The aim here is to find the biaxial strain in the (0001) plane at which the in-plane stress of Mg2ZnO3 (P-6m2) reaches 2.01 GPa, to within 0.20 GPa. This was done with calculations using PBE in VASP 6.6.1. It should be said that runs could only be carried out at -1, -0.5, +0.5 and +1 %, and no intermediate settings were considered.

Starting at -1 % gives a value of -2.40 GPa. It is known that more stretching needs more tensile stress. As the result up to this point was too low, this pointed towards -0.5 %, which gave -1.16 GPa. The last two runs, joined by a straight line, point to about +0.78 %. At +1 %, the closest setting to that, the value is 2.09 GPa. This meets the target: at +1 % the value is 2.09 GPa, after three runs in total.

The runs are set out below in the order they were done.

| strain (%) | in-plane stress (GPa) |
|---|---|
| -1 | -2.40 |
| -0.5 | -1.16 |
| 1 | 2.09 |